The aim is to find, among 12 crystals with the zinc-blende structure, one with an elastic constant C44 of 34 GPa (tolerance 5 GPa). Each candidate is calculated in turn with PBEsol in VASP 6.6.1. The table lists the mean nearest-neighbour distance of each candidate, taken from earlier calculations.

| candidate | mean nearest-neighbour distance (Å) |
|---|---|
| AlN | 1.896 |
| LiBr | 2.514 |
| CuO | 1.930 |
| MgTe | 2.789 |
| MgO | 1.980 |
| GaAs | 2.451 |
| AlSb | 2.671 |
| MgSe | 2.571 |
| ZrC | 2.186 |
| NiSe | 2.273 |
| BAs | 2.069 |
| MgS | 2.446 |

Earlier results show that, for crystals with the zinc-blende structure, the elastic constant C44 is mostly lower when the mean nearest-neighbour distance is larger. This guides which candidate comes next. First up is AlN: 181 GPa. Too high. Next is AlSb, with the larger mean nearest-neighbour distance of 2.671 Å, giving 37 GPa. This lies close enough to the target of 34 GPa, which makes this crystal the answer.